Suppose we want the mean nearest-neighbour distance of BaO (NiAs type) to be 2.7647 Å, within 0.0010 Å. At which biaxial strain in the (0001) plane does this happen? We find out through calculations with PBE, run in Quantum ESPRESSO 7.5. Only -1, -0.5, 0, +0.5 and +1 % are available as settings for the runs, and any answer must be chosen from among them.

We begin with a first run at 0 %, which gives 2.7687 Å.

With a value that is too high, we can use what physics tells us to pick the next setting. In this case stretching a crystal usually moves its atoms apart, which points toward -0.5 %, and that setting gives 2.7617 Å.

Here the search ends without a match. The settings -0.5 % and 0 % sit next to each other, and the target 2.7647 Å falls between their results, but both miss it by more than the tolerance allows. The nearest is -0.5 %, which gives 2.7617 Å, and drawing a straight line between the two results suggests the target would be met at about -0.29 %.